Which of 10 crystals of space group P2_1/m has a band gap of 0.41 eV, within 0.10 eV? We calculate the band gap with rev-vdW-DF2 in Quantum ESPRESSO 7.5, one candidate at a time. The mean atomic mass of each candidate is already known and is listed below.

```
candidate  mean atomic mass (u)
Pb3TeO6                   84.52
CdSnO2                    65.78
H6C6Br3N                  20.74
Sn2SeS3                   68.76
TiMoTeSe3                 84.72
GeSnTeSe                  99.48
Pb3SeO6                   79.66
Pb3SO6                    74.97
CrMoO6                    30.49
PtSnSe4                  104.95
```

For crystals of space group P2_1/m, earlier results suggest that the band gap is mostly smaller where the mean atomic mass is higher. We use this as a guide. The first candidate is Sn2SeS3, and its band gap comes out as 0.75 eV. Since the result is above the target, the next candidate should have a higher mean atomic mass. We choose Pb3SeO6 (79.66 u), which gives 2.14 eV. This goes against the rule: Pb3SeO6 is further from the target, not closer. The mean atomic mass evidently does not decide everything, and the search goes on. Since the result is above the target, the next candidate should have a higher mean atomic mass. We choose PtSnSe4 (104.95 u), which gives 0.20 eV. A linear estimate from the last two results places the target near a mean atomic mass of 102.21 u. The nearest remaining candidate is GeSnTeSe (99.48 u), which yields 0.42 eV. This crystal therefore meets the target of 0.41 eV, and the search is complete.